Among 15 crystals that contain zinc, which one reaches a formation energy of −1.6814 eV/atom within 0.0800 eV/atom? The formation energy is calculated for a single candidate at a time, using PBE in CP2K.

The table below lists the known mean atomic mass of each candidate.

```
candidate,structure,mean atomic mass (u)
YTaZnRe,F-43m,130
Zn2HgO3,P3m1,63
ZnAlGa,P4mm,54
CaZn2Pd3,P6/mmm,82
ZnNiAgPd,Cm,85
Zn5Te2Se2S,Cm,77
Zn2Ni2AsP,P4mm,59
HfZn2GeO6,R3,48
ZnGeP2,I-42d,50
Sc2ZnSnO6,P-6m2,37
ZnGa2O4,R3m,38
SrZrZn4Si4,P4mm,55
Zn6TeSe4S,P3m1,72
Li2NbZnO4,P-6m2,30
Zn3CdO4,Cm,47
```

To choose the next candidate, we rely on a trend seen in earlier results for crystals that contain zinc: a higher mean atomic mass mostly comes with a higher formation energy. We start with Zn5Te2Se2S, which gives −0.6199 eV/atom. The result is above the target, so we pick a crystal with a lower mean atomic mass. Zn3CdO4, at 47 u, gives −1.2919 eV/atom. From the last two results, a straight line reaches the target at a mean atomic mass of about 30 u. We take Li2NbZnO4 (30 u), the nearest remaining candidate, and get −1.9989 eV/atom. The straight line through the last two results meets the target at a mean atomic mass of about 38 u, so ZnGa2O4, with 38 u, comes next. It gives −1.6494 eV/atom. With this result inside the tolerance, the search has found its crystal after four runs.